## How the pressure can bring YScAl2O6 (P-3m1) to a wanted mean nearest-neighbour distance

Using Quantum ESPRESSO 7.5 with PBE, runs at several settings were made to find the pressure at which the mean nearest-neighbour distance of YScAl2O6 (P-3m1) is 1.9176 Å, within 0.0030 Å. Only the settings 0, 2.5, 5 and 10 GPa were available for the runs.

I started with a run at 0 GPa, which gives 1.9396 Å. It is known that pressure usually brings the atoms closer together. As the current value was too high, this pointed towards 2.5 GPa, and that run returned 1.9311 Å.

The last two runs give a straight line that meets the target at roughly 6.5 GPa, and the run at the closest available setting, 5 GPa, gives 1.9233 Å. The last step went in the right direction but not far enough, so the next run was made further on at 10 GPa, which gives 1.9087 Å. Neither 5 GPa nor 10 GPa meets the tolerance, although the target of 1.9176 Å lies between their results and the two settings are neighbours. The closest result is 1.9233 Å, from 5 GPa. Drawing a straight line between both results gives about 7.0 GPa for the target.